Searching crystals that contain boron for a chosen shear modulus

This search goes through 16 crystals that contain boron to find one with a shear modulus of 71.86 GPa, within 7.00 GPa. Candidates are calculated one by one with PET-OMat-S, using UPET 0.3.1. The following table gives the formation energy of the candidates, taken from earlier calculations.

| candidate | formation energy (eV/atom) |
|---|---|
| Al3GaB2N6 (P3m1) | -0.93 |
| NbGe2B (P3m1) | 0.31 |
| GaBP2 (P3m1) | -0.14 |
| Fe3CoB2 (Fmm2) | -0.30 |
| CrFeB4 (P-6m2) | -0.28 |
| Zr2BC (R-3m) | -0.66 |
| ThFeB4 (Cmmm) | -0.53 |
| MnMoB4 (Pmmm) | -0.27 |
| Nb2BP (P6_3/mmc) | -0.80 |
| FeCoNi2B4 (Pmm2) | -0.30 |
| In3BP4 (P-43m) | -0.09 |
| B3BiSbAs (P3m1) | 0.49 |
| B4PN3 (Pm) | -0.60 |
| In2B2SbP3 (Fmm2) | 0.13 |
| B8Bi3SbAs4 (I-4m2) | 0.46 |
| VSnBC (P3m1) | 0.25 |

Earlier results for crystals that contain boron show that those with a higher formation energy mostly have a lower shear modulus. This rule guides the choice of the next candidate.

The first candidate is Fe3CoB2. Its shear modulus comes out as 123.75 GPa.

This is too high, so the next candidate should have a higher formation energy. We take In3BP4, whose formation energy is -0.09 eV/atom. It gives 39.50 GPa.

Linear estimate from the last two results: formation energy about -0.17 eV/atom. The nearest remaining candidate, GaBP2 at -0.14 eV/atom, gives 74.24 GPa.

This matches the target of 71.86 GPa within the tolerance, so this crystal is the one we are looking for.